## Finding the pressure that gives NbAl3 (I4/mmm) the wanted lattice parameter a

The goal is a lattice parameter a of 3.808 Å for NbAl3 (I4/mmm), within 0.003 Å. We change the pressure and calculate the lattice parameter a with PET-OMAD-S, using UPET 0.3.1. Pick the setting from this list: 0, 1.5, 3 and 6 GPa. Other values cannot be run.

First we calculate at 0 GPa. This gives 3.823 Å. So far the result is too high. We use a known fact here: pressure usually shortens the lattice parameters. This points to 1.5 GPa, which gives 3.807 Å. This lies within the tolerance. The search took two runs. By interpolation between the runs, the value 3.808 Å lies at about 1.41 GPa.